Screening films with (111) faces for a given ionisation energy

This section searches 13 films with (111) faces for an ionisation energy of 5.20 eV, with a tolerance of 0.20 eV. The ionisation energy of each candidate is computed in turn with GPAW at the HSE06@PBE level. Structural relaxation had been carried out beforehand with PBE. Values of the band gap from earlier calculations are available for the candidates and are summarised below.

```
candidate	crystal structure	film	band gap (eV)
Ca2BrF3(111)	–	13 Å, Br at the surface	5.41
CaF2(111)	fluorite	12.7 Å	8.67
RbNaS(111)	–	9 Å, Na at the surface	2.52
K2PtCl6(111)	Fm-3m	5.8 Å	3.55
SrF2(111)	fluorite	6.8 Å	8.25
K2PtBr6(111)	Fm-3m	18.3 Å	2.27
Cd3Cl2F4(111)	–	10 Å, Cl at the surface	4.14
K2PdCl6(111)	Fm-3m	23.0 Å	2.43
Li2O(111)	antifluorite	16.0 Å	4.32
Si4H(111)	–	13 Å, H-capped, H at the surface	1.62
PbF2(111)	fluorite	3.5 Å	5.02
CdF2(111)	fluorite	15.9 Å	5.01
CsRbS(111)	–	9 Å, Cs at the surface	2.35
```

Earlier results for films with (111) faces show that those with a larger band gap mostly have a higher ionisation energy. This was used to guide the choice.

1. K2PtBr6(111) is calculated first. Its ionisation energy is 7.10 eV.
2. The value is above the target, and Si4H(111), with a smaller band gap of 1.62 eV, is tried next. It gives 5.10 eV.

The result matches the target of 5.20 eV, so this is the crystal sought. The search took two runs.